# Choice of pressure for a target volume per atom of InCuO (P4_322)

For InCuO (P4_322), the pressure giving a volume per atom of 17.6 Å³ (within 0.1 Å³) is determined by MACE-MPA-0 calculations in MACE. Only the settings 0, 1.5, 3, 4.5 and 6 GPa are accessible to the calculations.

Starting at 6 GPa, the result is 16.2 Å³.

The result so far is too low. The search continues on the side indicated by the fact that pressure lowers the volume per atom, with 3 GPa giving 16.7 Å³.

The direction was right, the step too short. A run further on, at 0 GPa, gives 17.6 Å³.

The result is within tolerance, which ends the search after three runs.